Finding a target density among crystals that contain tin

Question: which of these 9 crystals that contain tin reaches a density of 6.156 g/cm³, within 0.200 g/cm³? We answer it with PBE in the unnamed plane-wave code, one candidate per run. Below is the mean atomic mass of each candidate. These values are already known.

| candidate | structure | mean atomic mass (u) |
|---|---|---|
| Si14GeSn | P-4m2 | 36.53 |
| Cu2HgSnS4 | Pmn2_1 | 71.83 |
| ZrSnS4 | Imma | 56.36 |
| SiSn3O8 | Pmmm | 42.68 |
| Mn3SnAs | R-3m | 71.69 |
| Hf2Sn2TeSe2S5 | P1 | 86.69 |
| LuMn6Sn6 | P6/mmm | 93.60 |
| TiCo6Si3Sn3 | P3m1 | 64.76 |
| Si5Ge10Sn | Imm2 | 61.59 |

Which candidate comes next? For crystals that contain tin, earlier results help. A higher mean atomic mass there mostly means a higher density.

For Mn3SnAs, the first candidate, the density is 6.414 g/cm³.

The value is above the target. So the next crystal should have a lower mean atomic mass. TiCo6Si3Sn3 has 64.76 u, and it gives 7.723 g/cm³.

Against the rule of thumb, TiCo6Si3Sn3 moves us away from the target. The mean atomic mass is clearly not all that counts. The search continues. A lower mean atomic mass should lower the result, so we calculate SiSn3O8, with 42.68 u, and find 6.183 g/cm³.

This matches the target of 6.156 g/cm³. The search ends here.